**Search over biaxial strain in the (0001) plane for a given minimum direct gap in GaBS2 (P-6m2)**

For GaBS2 (P-6m2), the biaxial strain in the (0001) plane that gives a minimum direct gap of 3.229 eV, within 0.020 eV, is sought here with GLLB-SC in GPAW. rev-vdW-DF2 was used beforehand to relax the crystal structures. The accessible settings are limited to -2.4, -1.2, 0, +1.2 and +2.4 %, and no intermediate values can be run.

Starting at -2.4 %, the result is 3.709 eV. With the first run at the end of the available range and its result too high, all remaining candidates lie on one side. 0 % is tried next and gives 3.554 eV. This moved toward the target without reaching it, so +2.4 % is tried next and gives 3.240 eV. That result lies within the tolerance, so the search stops here after three runs.

All runs described above are listed below in the order in which they were made.

```
strain (%)	minimum direct gap (eV)
-2.4	3.709
0	3.554
2.4	3.240
```